At which thickness of a film with (11-20) faces does the ionisation energy of MgZn3Se2S2 (P3m1) reach 5.85 eV, within 0.02 eV? Calculations with PBEsol in Quantum ESPRESSO answer this. Values are available at 3.9, 5.9, 7.8 and 9.8 Å. Other settings have no entries.

At 5.9 Å, the first run gives 6.01 eV. This is too high. One run does not show which way to go, so a second run is made at 7.8 Å. It gives 5.97 eV.

The last step went the right way but not far enough. The next run is at 9.8 Å, further on. It gives 5.85 eV. That is within the tolerance. In total the search took three runs.